Screening crystals that contain arsenic by elastic constant C44

Using GFN1-xTB in tblite 0.8.0, I calculate the elastic constant C44 of 8 crystals that contain arsenic one at a time until one gives 26.2 GPa within 1.0 GPa.

For each candidate, the mean nearest-neighbour distance is available from earlier calculations:

| candidate | structure | mean nearest-neighbour distance (Å) |
|---|---|---|
| Ga2In3AsN6 | P3m1 | 2.0708 |
| AlB3AsP3 | P3m1 | 2.0591 |
| Al6GaBAs8 | P3m1 | 2.3526 |
| B4SbAs2P | P-42m | 2.0424 |
| Al3Ga4InAs8 | R3m | 2.4430 |
| Ga4SbAsP2 | P-42m | 2.4859 |
| Ga4InAs5 | R3m | 2.4837 |
| AlGa3SbAs3 | P3m1 | 2.4833 |

Among crystals that contain arsenic, those with a larger mean nearest-neighbour distance have mostly shown a lower elastic constant C44 in earlier results. I relied on this when selecting candidates.

My first calculation is for Ga4InAs5 and gives 22.1 GPa. To bring the value up, I pick Al3Ga4InAs8, with a smaller mean nearest-neighbour distance (2.4430 Å), and get 20.9 GPa. The result for Al3Ga4InAs8 moved away from the target, against the rule of thumb, so the mean nearest-neighbour distance is not all that counts. I continue the search. Since the value is below the target, I choose Al6GaBAs8, whose mean nearest-neighbour distance is smaller at 2.3526 Å. Its result is 22.6 GPa. Since the value is below the target, I choose Ga2In3AsN6, whose mean nearest-neighbour distance is smaller at 2.0708 Å. Its result is 25.7 GPa. This is the crystal I was looking for.